Locating a crystal of specified maximum atomic spin moment among crystals of space group I4/mmm that contain cobalt

Among 14 crystals of space group I4/mmm that contain cobalt, one is sought whose maximum atomic spin moment lies within 0.07 μB of 1.34 μB. The maximum atomic spin moment is obtained candidate by candidate from PBEsol calculations in Quantum ESPRESSO. The following table gives, for each candidate, the volume per atom as found in earlier calculations.

```
candidate  volume per atom (Å³)
TlCo2Se2                   18.7
Fe2CoNi                    10.8
TlCo2S2                    16.9
Co4Rh                      11.2
HfCo2Pt2                   15.2
Ti3Co4                     12.6
Co2Ni                      10.4
Al2Co2Cu                   11.8
Co2Rh2Ru                   12.4
CoNi2Cu2                   10.7
Fe4Co                      11.1
CoCu2                      11.0
Co2NiCu                    10.6
FeCo2                      10.7
```

Within crystals of space group I4/mmm that contain cobalt, earlier work shows that a smaller maximum atomic spin moment is mostly found together with a larger volume per atom, and candidates are chosen accordingly.

Co2Ni is taken first. Its maximum atomic spin moment is 1.71 μB.

The value lies above the target, so Al2Co2Cu, whose volume per atom of 11.8 Å³ is larger, is calculated next, giving 1.35 μB.

This crystal meets the target within the tolerance and is the one sought, found after two runs.